## A screen of crystals of three elements for a chosen Young's modulus

Which of 12 crystals of three elements has a Young's modulus of 303 GPa, within 9 GPa? To answer this, we run GFN1-xTB calculations in tblite 0.8.0, one candidate at a time.

Earlier calculations give the volume per atom of each candidate, as listed below.

| candidate | volume per atom (Å³) |
|---|---|
| B4AsP3 (P-43m) | 12.255 |
| InB3P4 (I-42m) | 15.180 |
| ScIn5N6 (Cm) | 14.477 |
| Ga8SbP7 (Cm) | 23.213 |
| Ti4CN3 (Pm-3m) | 9.373 |
| Al5AsP4 (Cm) | 21.455 |
| LiHgC12 (P6/mmm) | 12.415 |
| Mo6SbSe8 (R-3) | 21.070 |
| Al8AsP7 (Pmm2) | 21.449 |
| Al4As3P (R3m) | 21.561 |
| In4AsP3 (P3m1) | 26.956 |
| Al3As2P (C222_1) | 21.507 |

To choose the next candidate, I rely on earlier results for crystals of three elements: those with a larger volume per atom mostly have a lower Young's modulus. The search opens with Al3As2P, which gives 83 GPa. Since the last value is too low, the next candidate is Ti4CN3, with a smaller volume per atom of 9.373 Å³. We obtain 302 GPa. That is close enough to 303 GPa, and the search ends with this crystal.